I searched for the strain along [001] under uniaxial stress at which the density of GaAs (zinc blende) comes to 5.27 g/cm³, with a tolerance of 0.01 g/cm³, running PBEsol in Quantum ESPRESSO 7.5. My runs are limited to 0, +1.5, +3 and +4.5 %, with nothing in between.

I started at 0 % and got 5.30 g/cm³. The result so far is too high, and stretching a crystal usually lowers its density. That points to +1.5 %, and the run there gave 5.27 g/cm³. That falls inside the tolerance, and the search took two runs in total.